# Target minimum direct gap for MgGeN2 (R3m): scan of biaxial strain in the (0001) plane

Which biaxial strain in the (0001) plane gives MgGeN2 (R3m) a minimum direct gap of 2.04 eV within 0.01 eV? Runs with PBE0@PBE in GPAW answer this. Geometries come from a relaxation with PBEsol. Of all settings, only -1.6, -0.8, 0 and +0.8 % can be used for runs.

At 0 % the value is 2.14 eV. Too high, direction unknown from one run. Second run at −0.8 % gives 2.25 eV. The last two runs, joined by a straight line, put the target near +0.73 %. At +0.8 %, the closest setting available: 2.04 eV. The search is complete after three runs, as this result lies within tolerance.

Runs in chronological order:

| strain (%) | minimum direct gap (eV) |
|---|---|
| 0 | 2.14 |
| −0.8 | 2.25 |
| 0.8 | 2.04 |